Finding the pressure at which TiAl6Ni (C2/m) has a given lattice parameter a

We want the lattice parameter a of TiAl6Ni (C2/m) to be 8.668 Å, within 0.010 Å. The question is which pressure gives this. Calculations with LDA in CP2K answer it. Calculations are available only at 0, 2.5, 5 and 10 GPa.

Start with 0 GPa. The calculation returns 8.933 Å. The value so far is too high. We know that pressure usually shortens the lattice parameters. So the next setting is 2.5 GPa, on the side this points to. It gives 8.859 Å. By a linear estimate, the target is reached at about 9.0 GPa. We take 10 GPa, the nearest setting. The run gives 8.675 Å. This value is close enough to the target of 8.668 Å. The search stops here.

For reference, the runs are listed below in the order in which they were made.

| pressure (GPa) | a (Å) |
|---|---|
| 0 | 8.933 |
| 2.5 | 8.859 |
| 10 | 8.675 |